I looked for a crystal among 10 crystals of two elements whose minimum direct gap is 4.2 eV, allowing 0.2 eV either way, using mBJ in VASP on one candidate at a time. Before these calculations I relaxed the structures with PBEsol.

The candidates and their mean atomic masses, which are already known:

<table>
<tr><th>candidate</th><th>mean atomic mass (u)</th></tr>
<tr><td>PbSe (rock salt)</td><td>143.09</td></tr>
<tr><td>K2Se (antifluorite)</td><td>52.39</td></tr>
<tr><td>Li2S (antifluorite)</td><td>15.31</td></tr>
<tr><td>Mg2Ge (antifluorite)</td><td>40.41</td></tr>
<tr><td>As2O5 (Fdd2)</td><td>32.83</td></tr>
<tr><td>MgO (P4_2/mnm)</td><td>20.15</td></tr>
<tr><td>SiGe (zinc blende)</td><td>50.36</td></tr>
<tr><td>ZnF2 (rutile)</td><td>34.46</td></tr>
<tr><td>SiO2 (P3_121)</td><td>20.03</td></tr>
<tr><td>SbS2 (C2/c)</td><td>61.96</td></tr>
</table>

For crystals of two elements, earlier results suggest that the minimum direct gap is mostly smaller when the mean atomic mass is higher. I pick the next candidate with this in mind.

For SbS2, the first candidate, I get 0.9 eV.

Too low, so I move to a lower mean atomic mass and pick Li2S (15.31 u). The result is 5.9 eV.

Going by a straight line through the last two results, the target lies near a mean atomic mass of 31.17 u. The closest remaining candidate is As2O5, at 32.83 u, which gives 4.1 eV.

The result is close enough to 4.2 eV, which makes this the crystal I was after.